For Cu7Ag (P-6m2), we search for the biaxial strain in the (10-10) plane that brings the volume per atom to 12.008 Å³ within 0.020 Å³. Each run is a PBEsol calculation in VASP 6.6.1. Only the settings -1.5, -0.75, 0, +0.75 and +1.5 % can be computed, and the search is restricted to these values.

The first run, at -1.5 %, gives 11.936 Å³. The result so far is too low, and stretching a crystal usually gives it more volume. On that basis the search continues with -0.75 %, which returns 12.021 Å³. This is within the tolerance, so the search ends here.